We want to find the share of Al replaced by Ga at which Al3InO6 (R3) has a density of 6.6 g/cm³, give or take 0.1 g/cm³. To get there we run MACE-MPA-0+D3(BJ) calculations in MACE. The settings we can run are 0, 33.3, 66.7 and 100 %, and those are the only ones available to us.

A first run at 33.3 % gives 5.6 g/cm³. That falls short of the target. Since one run can't show the direction, we also try 0 %, which gives 5.1 g/cm³. Putting a straight line through the last two results puts the target at roughly 100 %. The closest setting is 100 %, and there we get 6.6 g/cm³. This is close enough to 6.6 g/cm³, and we can stop after three runs.